**Search for a target lattice parameter a among crystals with the zinc-blende structure**

I was looking for one among 12 crystals with the zinc-blende structure with a lattice parameter a of 6.32 Å, to within 0.08 Å. Each candidate was calculated in turn in MACE using MACE-MPA-0.

The mean atomic mass of each candidate was already known and is listed below.

| candidate | mean atomic mass (u) |
|---|---|
| VN | 32 |
| GePb | 140 |
| AgTe | 118 |
| MgO | 20 |
| PbTe | 167 |
| TiS | 40 |
| TaN | 97 |
| GeSb | 97 |
| GaSb | 96 |
| NbN | 53 |
| TiC | 30 |
| BiP | 120 |

I relied on a trend seen in earlier results for crystals with the zinc-blende structure: a higher mean atomic mass mostly came with a larger lattice parameter a.

1. The search began with TiS, for which I got 5.42 Å.
2. The result was below the target, so the next candidate needed a higher mean atomic mass. I chose GaSb (96 u), which gave 6.20 Å.
3. Too low, so I moved to a higher mean atomic mass and tried TaN, whose mean atomic mass is 97 u. The result was 4.66 Å.
4. The step to TaN led away from the target, against expectation, so the mean atomic mass did not tell the whole story. The search continued. Since the value was too low, I went for PbTe, with a higher mean atomic mass of 167 u. It came out at 7.33 Å.
5. The last two points, on a straight line, pointed to a mean atomic mass of about 141 u. Among the remaining crystals, GePb with 140 u was closest. It gave 6.36 Å.

With this crystal inside the tolerance, the search was complete after five runs.